### Finding the thickness of a hydrogen-capped film with (100) faces at which Si3Sn (Pmn2_1) reaches a target ionisation energy

We want the thickness of a hydrogen-capped film with (100) faces at which Si3Sn (Pmn2_1) has an ionisation energy of 4.59 eV, give or take 0.02 eV. To find it we run PBEsol calculations with GPAW. Now, runs can be done at 4, 6, 8.1 and 10.1 Å, but not at any other setting.

The first run is at 6 Å, and it comes out at 4.77 eV. We're too high, and we need a second point to see the trend, so we run at 10.1 Å. The result is 4.60 eV. That is within the tolerance of the target, so the search stops here.